### Biaxial strain in the (001) plane as a means to set the maximum zone-centre phonon frequency without LO shift of La2Si2O7 (P2_1/m)

At which biaxial strain in the (001) plane does the maximum zone-centre phonon frequency without LO shift of La2Si2O7 (P2_1/m) come to 992.51 cm⁻¹, within 0.70 cm⁻¹? This is answered with PBEsol in the unnamed code. The available runs are limited to 0, +0.5, +1 and +1.5 %.

The first run, at 0 %, gives 1001.44 cm⁻¹. Too high a result at the end of the range leaves only one direction open. The first run gave such a result. The next run therefore uses +0.5 %. It yields 996.84 cm⁻¹. A linear estimate from the last two runs puts the target near +0.97 %. The closest available setting is +1 %, which gives 992.21 cm⁻¹. The result is close enough to the target. The search took three runs.